The question is which strain along [0001] under uniaxial stress brings the density of HfN (NiAs type) to 13.756 g/cm³, within 0.020 g/cm³. Calculations with PBEsol in GPAW answer it. Runs are possible only at -1.2, 0, +1.2 and +2.4 %.

The search starts at 0 %. The result is 13.946 g/cm³.

So far the result is too high. Since stretching a crystal usually lowers its density, the next setting is +2.4 %. It gave 13.750 g/cm³.

The result lies within the tolerance. No further runs are needed.